For ScAs (rock salt), we seek the pressure at which the elastic constant C11 equals 361.7 GPa within 8.0 GPa, using PET-OMAD-S calculations in UPET. For reference, the available settings are 0, 5, 10 and 15 GPa, and no others.

At 0 GPa, the first calculation yields 205.3 GPa. Since the first run already used the outermost setting and fell short, only one side of the range is left to try. With 5 GPa, the value comes out at 250.0 GPa. A straight line through the last two runs reaches the target at about 17.5 GPa. The nearest available setting is 15 GPa, which gives 359.9 GPa. That is close enough to the target of 361.7 GPa, and the search stops here.